Which of 11 films that contain magnesium has an ionisation energy of 6.436 eV, within 0.100 eV? To find out, we run HSE06@PBE calculations in GPAW 26.7.0, one candidate per run. These calculations start from structures relaxed earlier with another method, namely PBE. The table below lists the band gap of each candidate, known from earlier calculations.

```
candidate	crystal structure	film	band gap (eV)
MgH2(001)	rutile	6.0 Å	4.627
MgTe(110)	zinc blende	11.5 Å	3.206
MgCd2Te3(11-20)	P3m1	7.0 Å	2.403
MgSiN2(100)	Pna2_1	10.6 Å	3.415
MgZnO2(010)	Pmc2_1	5.7 Å	4.057
MgSiO3(100)	C2/m	15.6 Å	4.941
Mg2PBr(11-20)	R3m	4.2 Å	2.553
MgZnCdO3(11-20)	P3m1	8.4 Å	2.567
MgHfN2(110)	I-42d	3.4 Å	2.356
CaMg2Sb2(0001)	P-3m1	15.2 Å	1.894
MgSnAs2(110)	I-42d	6.5 Å	1.044
```

Going by earlier results for films that contain magnesium, those whose band gap is larger mostly have an ionisation energy that is higher. That steers the next pick.

1. The first candidate is MgSnAs2(110), and it gives 5.509 eV.
2. This undershoots. The search turns to MgHfN2(110), whose band gap is larger at 2.356 eV. The result is 4.753 eV.
3. Here the rule of thumb fails, since MgHfN2(110) ends up further from the target, so something besides the band gap plays a part. Since the result is too low, MgH2(001) is chosen next for its larger band gap of 4.627 eV. It yields 6.383 eV.

That matches 6.436 eV, so the search ends here after three runs.